The aim was to find the thickness of a film with (110) faces at which AgGaS2 (I-42d) attained a minimum direct gap of 1.79 eV within 0.02 eV. Calculations were performed with PBE+D3(BJ) in SIESTA 5.4.2. Structural relaxation had been performed beforehand with r2SCAN. Only the settings 6, 10, 14 and 18 Å were available for the calculations.

The search began at 10 Å, which gave 1.95 eV.

As the value lay above the target and its dependence on the setting was not yet known, a second point at 14 Å was calculated. It gave 1.79 eV. This met the target of 1.79 eV within the tolerance, completing the search after two runs.